**Finding the biaxial strain in the (0001) plane at which AlGaAsN (P3m1) reaches a target strain normal to the plane**

To answer at which biaxial strain in the (0001) plane the strain normal to the plane of AlGaAsN (P3m1) reaches 0.5 % within 0.1 %, runs with PBE in VASP 6.6.1 are carried out. Within this work, runs are possible at -2, -1, +1 and +2 % and at no other settings.

First, +2 % is tried, giving -1.1 %. It is known that a crystal that is stretched in a plane usually gets thinner across it. With the present value too low, the next run therefore uses -1 %, which yields 0.5 %. Here the tolerance is met, and the search stops after two runs in total.